Which biaxial strain in the (001) plane gives Al2CoO4 (spinel) a maximum zone-centre phonon frequency without LO shift of 730.85 cm⁻¹, within 2.00 cm⁻¹? We address this with PBEsol calculations in the unnamed code. Calculations are available only at 0, +1.2, +2.4 and +3.6 %.

We begin with 0 %, which gives 751.55 cm⁻¹. At the edge of the available range, the first setting gives a value above the target. The search is thus restricted to one side. Setting +2.4 % is tried next and yields 730.08 cm⁻¹. With this result inside the tolerance, the search stops.